At which biaxial strain in the (100) plane does the density of Al3InSb4 (Pmm2) equal 4.66 g/cm³, within 0.01 g/cm³? The question is answered by PBE+D3(BJ) calculations in CP2K. Results may be obtained at -2.25, -1.5, -0.75 and 0 %, but not at intermediate or other settings.

The search begins at -1.5 %, where the result is 4.71 g/cm³. At this stage the result was too high. It is known that stretching a crystal usually lowers its density. Accordingly, the search moved to 0 %, where the calculated value was 4.62 g/cm³. Drawing a straight line through the two latest results gives about -0.67 % for the target. The run is made at -0.75 %, the nearest available setting, and yields 4.67 g/cm³. This result lies within the tolerance, and the search ended.